The task is to find a crystal among 9 crystals of space group P2_1/m whose Young's modulus is 77.65 GPa. A deviation of 2.00 GPa is allowed. We calculate one candidate after another with PET-MAD-S 1.6+D3(BJ) in UPET.

Earlier calculations give the mean nearest-neighbour distance of every candidate. These values are listed below.

```
candidate  mean nearest-neighbour distance (Å)
W2TeSe3                                  2.557
TiS3                                     2.239
Sb2SeSI2                                 2.740
GeSn2N4                                  1.919
AlB3P2N2                                 1.710
ZrS3                                     2.335
HfTiN2Cl2                                2.186
MgCdI4                                   2.753
Mo2TeSe2S                                2.491
```

Among crystals of space group P2_1/m, a larger mean nearest-neighbour distance mostly goes with a lower Young's modulus. This is known from earlier results. It guides the choice of candidates. The first calculation is for ZrS3. It gives 63.45 GPa. We are below the target. Next is HfTiN2Cl2, with a smaller mean nearest-neighbour distance of 2.186 Å. Its result is 79.41 GPa. This crystal meets the tolerance. The search ends after two runs.